## How the share of Zr replaced by Ti sets the density of states near the Fermi level of ZrTe (WC type)

Here we want to know what share of Zr replaced by Ti brings the density of states near the Fermi level of ZrTe (WC type) to 0.38 states/eV per atom, within a tolerance of 0.01 states/eV per atom. Each step is a calculation with PBE using VASP. Keep in mind that runs can only be done at the following settings: 0, 5.56, 12.5 and 25 %.

At 5.56 %, the first run comes out at 0.31 states/eV per atom. Too low so far. One run is not enough to tell the direction, so the next calculation is at 0 %, giving 0.29 states/eV per atom. A straight line through the last two runs reaches the target at about 25.0 %. The nearest available setting is 25 %, which gives 0.39 states/eV per atom. Since this lies within the tolerance, no further runs are needed.